Target: minimum direct gap of 0.46 eV, within 0.10 eV, among 13 crystals of three elements. Method PBE, program CP2K, one candidate per run. Geometries: relaxed earlier with PBEsol.

The candidates are listed with their known mean atomic masses:

| candidate | mean atomic mass (u) |
|---|---|
| Mg3ZnO4 (Cmmm) | 25.3 |
| Pb7Te6Se (C2/m) | 163.9 |
| LaY3O6 (P3m1) | 50.2 |
| Zn5Se2S3 (R3m) | 58.1 |
| Hf2TiO6 (Immm) | 55.6 |
| HfWO5 (Pmma) | 63.2 |
| ZnSiO3 (Ibam) | 28.3 |
| LiTaO3 (Pnma) | 47.2 |
| Nb3Al3N8 (Pm) | 33.7 |
| YInO3 (R32) | 50.3 |
| ScAgO2 (R-3m) | 46.2 |
| ScAl2N3 (Cmc2_1) | 23.5 |
| Pb2TeSe5 (C2/c) | 117.1 |

Among crystals of three elements, earlier results indicate that a higher mean atomic mass mostly goes with a smaller minimum direct gap. The choice of candidates was guided by this.

The search begins with ScAl2N3, which gives 2.94 eV. Since the result is too high, Pb2TeSe5 follows, its mean atomic mass being higher at 117.1 u. It gives 0.51 eV. Target reached by Pb2TeSe5 (0.51 eV). The search ends after two runs.